The lattice parameter a of GaInTe2 (I4/mcm) is to be brought to 8.522 Å, within 0.020 Å, by adjusting the pressure. Each setting is calculated with r2SCAN using VASP. Calculations are available only at the following settings: 0, 1, 2 and 4 GPa.

The search begins at 1 GPa, which gives 8.394 Å.

Because pressure usually shortens the lattice parameters, a value that is too low points the search towards 0 GPa, where the result is 8.536 Å.

As this falls within the tolerance, the search is complete.

Interpolated between the runs, the setting for exactly 8.522 Å is about 0.10 GPa.